A crystal with a chosen formation energy among crystals that contain hafnium

Among 10 crystals that contain hafnium, we look for a crystal whose formation energy equals −2.0052 eV/atom within 0.0900 eV/atom. Each candidate is calculated in turn with PBEsol in VASP.

We collect the mean nearest-neighbour distance of the candidates, taken from earlier calculations, in the following table.

\begin{tabular}{lrr}
\hline
candidate & structure & mean nearest-neighbour distance (Å) \\
\hline
ScHf2AuO6 & Pmm2 & 2.011 \\
Zr3HfC2N2 & Pmm2 & 2.277 \\
HfMoAs4 & Cm & 2.596 \\
Hf2TaC3 & I4/mmm & 2.246 \\
HfZnN2 & R-3m & 2.201 \\
Hf2WSiO8 & Pm & 1.924 \\
ZrHfCN & Pm & 2.269 \\
HfPd2 & I4/mmm & 2.767 \\
Zr2HfCr & Pmmm & 2.903 \\
KLuHf2Se6 & Amm2 & 2.685 \\
\hline
\end{tabular}

We rely on earlier results for crystals that contain hafnium, in which a larger mean nearest-neighbour distance mostly accompanies a higher formation energy, to select among the candidates.

We start with HfMoAs4, whose formation energy comes out at −0.5242 eV/atom. Being above the target, this points to a crystal with a smaller mean nearest-neighbour distance, and ScHf2AuO6, at 2.011 Å, yields −2.7555 eV/atom. The straight line through the last two results meets the target at a mean nearest-neighbour distance of about 2.208 Å, so HfZnN2, with 2.201 Å, comes next. It gives −1.0405 eV/atom. Search terminated without result. From the results so far and the search rule, the sought crystal should have a mean nearest-neighbour distance between 2.011 Å and 2.201 Å. None of the untried candidates falls in this interval. Closest value obtained: −2.7555 eV/atom, for ScHf2AuO6.